Using GFN1-xTB in tblite 0.8.0, we search for the strain along [001] under uniaxial stress at which the uniaxial stress of Ga2O3 (C2/m) equals -2.6 GPa within 0.2 GPa. Only the settings -1.5, -0.75, +0.75 and +1.5 % are available for runs.

Run 1 at -0.75 % gives -1.2 GPa.
So far the result is too high, and more stretching needs more tensile stress. The search therefore moves to -1.5 %, giving -2.5 GPa.
The result meets the target of -2.6 GPa within tolerance, and the search is complete.